# Screening crystals that contain titanium for a target Young's modulus

This search covers 15 crystals that contain titanium. The target Young's modulus is 343 GPa, within 10 GPa. Candidates are calculated one after the other with PET-OMat-S in UPET.

The volume per atom of every candidate is known from earlier calculations:

```
candidate    structure  volume per atom (Å³)
TiMoN             Imma                 12.15
Hf2TiCN2          Imm2                 11.33
TiAl2Pt3         P-3m1                 15.26
Ti3Al2Mo         P-3m1                 16.11
TiTa2CrN4         P3m1                 12.36
La4TiAs4C        P-6m2                 32.38
TiAlCoMo          Pmmm                 14.05
TiNbMn2O6           R3                 11.75
Hf2Ti3W3Si8       Pmm2                 15.70
MgTi2CoO6           R3                 10.56
TiTaPtRu          Pmmm                 15.75
TiMoCN             R3m                 10.08
HfTiNbN3          P3m1                 10.81
Ba2HfTiO6         Amm2                 14.27
HfTiSiGe            Pm                 16.74
```

For crystals that contain titanium, earlier results link volume per atom and Young's modulus. A larger volume per atom mostly comes with a lower Young's modulus. The choice below follows this. The search starts with TiAl2Pt3. Result: 135 GPa. This is too low. The next choice is TiMoCN, whose volume per atom is smaller, at 10.08 Å³. It gives 354 GPa. A straight line through the last two results puts the target at a volume per atom of about 10.34 Å³. Of the candidates left, MgTi2CoO6 comes nearest with 10.56 Å³, and it gives 191 GPa. Result: no match found. The target was 343 GPa. The search rule and the completed runs place the expected volume per atom between 10.08 Å³ and 10.56 Å³. None of the remaining candidates falls in that interval. Closest value: 354 GPa, for TiMoCN.